A search of crystals of space group R-3c for a specified minimum direct gap

Which of 11 crystals of space group R-3c has a minimum direct gap of 3.490 eV, within 0.100 eV? We calculated the minimum direct gap with r2SCAN in VASP 6.6.1, one candidate at a time.

The following table gives the volume per atom of the candidates, taken from earlier calculations.

```
candidate  volume per atom (Å³)
MgGeO3                   10.829
YScO3                    12.525
MgCO3                     9.230
CaGeO3                   14.424
NiCO3                     8.915
MgSiO3                   10.431
ZnCS3                    17.241
Na2Ta4O11                12.071
Lu2Se3                   27.144
CaSiO3                   13.813
LuInO3                   13.926
```

Earlier results for crystals of space group R-3c show that those with a larger volume per atom mostly have a smaller minimum direct gap. This trend was used to guide the choice among the candidates.

The calculation for MgCO3, taken first, gives 6.306 eV. The value lies above the target. The next candidate, ZnCS3, has a larger volume per atom of 17.241 Å³ and gives 1.339 eV. A straight line through the two most recent results meets the target at a volume per atom near 13.772 Å³. The nearest remaining candidate, CaSiO3 with 13.813 Å³, gives 4.463 eV. Fitting a straight line to the last two points, the target corresponds to a volume per atom near 14.881 Å³. CaGeO3, at 14.424 Å³, is the nearest candidate left and yields 3.497 eV. With the tolerance met, this crystal is identified as the one sought.